**Locating a wanted Fermi velocity among crystals that contain selenium**

To find a Fermi velocity of 3.72 ×10⁵ m/s, within 0.10 ×10⁵ m/s, among 16 crystals that contain selenium, we evaluate the candidates one at a time with PBEsol in CP2K. Previous calculations fix the mean nearest-neighbour distance of every candidate. The table below gathers these results.

| candidate | structure | mean nearest-neighbour distance (Å) |
|---|---|---|
| FeSe | NiAs type | 2.4947 |
| Cr2SeS | P3m1 | 2.3814 |
| Ru2AsSe | Pmm2 | 2.4880 |
| Cd2TeSe | R-3m | 2.8987 |
| AlCoTeSe | P3m1 | 2.5356 |
| SnSe | P4_2/mmc | 2.8384 |
| NbSe | NiAs type | 2.6337 |
| PdSe | P4_2/mmc | 2.4522 |
| NiSe | P4_2/mmc | 2.3137 |
| ScCoTeSe | P3m1 | 2.5632 |
| ScSe | rock salt | 2.7062 |
| PtSe | P4_2/mmc | 2.4469 |
| TlAgSe2 | I-4m2 | 2.7334 |
| CsGaTeSe | Pmm2 | 2.7597 |
| ZnHgSe2 | R-3m | 2.7047 |
| TaPbSe2 | P-6m2 | 2.7045 |

Earlier results indicate that, within crystals that contain selenium, the Fermi velocity is mostly higher where the mean nearest-neighbour distance is larger. This trend guides the selection.

1. We begin with ScCoTeSe and obtain 2.80 ×10⁵ m/s.
2. That is too low, so the next candidate has a larger mean nearest-neighbour distance: TaPbSe2, at 2.7045 Å. It gives 5.24 ×10⁵ m/s.
3. The last two results, joined by a straight line, reach the target at a mean nearest-neighbour distance of about 2.6165 Å. Next comes NbSe, the closest left at 2.6337 Å, which gives 5.00 ×10⁵ m/s.

This search ends without success. Judging by the guiding rule and the results to date, the wanted crystal should show a mean nearest-neighbour distance from 2.5632 Å to 2.6337 Å. The candidates not yet tried all lie outside that interval. The closest value comes from ScCoTeSe: 2.80 ×10⁵ m/s.